Target: a band gap of 3.632 eV for Na3ClO (Pm-3m), within 0.005 eV. The setting varied is biaxial strain in the (001) plane, and the band gap is calculated with HSE06@PBE using GPAW. Before these calculations, all structures were relaxed using r2SCAN. Runs are available only at 0, +0.5, +1 and +1.5 %.

Starting at +1 % yields 3.662 eV.

A second point is needed to find the direction, as the value is too high. At 0 % it is 3.727 eV.

A straight line through the last two runs reaches the target at about +1.46 %. The nearest available setting is +1.5 %, which gives 3.630 eV.

The result meets the target (3.632 eV) within tolerance. Search complete.

All runs described above are listed below in the order they were made.

```
strain (%)  band gap (eV)
1                   3.662
0                   3.727
1.5                 3.630
```